### Finding the biaxial strain in the (001) plane that gives CrPO4 (Cmcm) the wanted in-plane stress

Which biaxial strain in the (001) plane gives CrPO4 (Cmcm) an in-plane stress of 8.505 GPa, within 0.900 GPa? Calculations with PBEsol in VASP 6.6.1 settle this. We can run the calculations only at -3, -1.5, +1.5 and +3 %.

The first run, at −1.5 %, gives −4.526 GPa. With the value too low, we turn to +3 %, because more stretching needs more tensile stress. This run gives 8.552 GPa. With this result inside the tolerance, the search is complete.